### Screening crystals that contain sulfur for a target minimum direct gap

The goal is to find, among 14 crystals that contain sulfur, a crystal with a minimum direct gap of 1.45 eV. A deviation of 0.08 eV is accepted. The minimum direct gap of each candidate is computed separately with LDA in SIESTA. Earlier calculations provide one mean nearest-neighbour distance per candidate. The table lists these values.

```
candidate     structure  mean nearest-neighbour distance (Å)
Mg5Hg3SeS7         P3m1                                 2.47
Mg3Zn3Se5S           Cm                                 2.43
Zn2CdSe2S          P3m1                                 2.40
Mg2Cd2TeSeS2       Amm2                                 2.52
MgZn3HgS5           R3m                                 2.35
AlSiS              R-3m                                 2.33
Mg5PbSe3S3           Cm                                 2.49
BiSbS3             C2/m                                 2.60
WMoS4              Pmmn                                 2.39
Mg2Sn2SeS3           Cm                                 2.70
Ga4In4Se5S3        P3m1                                 2.51
Zr2SeS3            P3m1                                 2.56
Na3AsS3             R3c                                 2.51
MgZn2S3            P3m1                                 2.33
```

Earlier results indicate a rule for crystals that contain sulfur. Those with a larger mean nearest-neighbour distance mostly show a smaller minimum direct gap. The search relies on this rule. The search begins with Zn2CdSe2S, which gives a minimum direct gap of 1.25 eV. Too low, so we move to a smaller mean nearest-neighbour distance. The candidate is MgZn3HgS5, at 2.35 Å. The calculation yields 1.07 eV. For MgZn3HgS5, the result went the wrong way. The mean nearest-neighbour distance alone does not determine the outcome. Since the value is below the target, AlSiS follows, its mean nearest-neighbour distance of 2.33 Å being smaller. It returns 1.42 eV. AlSiS gives 1.42 eV, which meets the target. Three runs were made in all.